The aim here is to find the biaxial strain in the (001) plane at which HgTe (zinc blende) attains a mean nearest-neighbour distance of 2.8099 Å, to within 0.0010 Å. The answer comes from calculations with PBEsol, run in GPAW 26.7.0. Calculations are available only at the following settings: -4.5, -3, -1.5 and 0 %.

The first run, at −3 %, gives 2.8027 Å.

It is well established that stretching a crystal usually moves its atoms apart. As the current result was too low, the setting −1.5 % was the sensible next choice, and it returned 2.8105 Å.

This meets the target within the tolerance, and two runs were needed in all.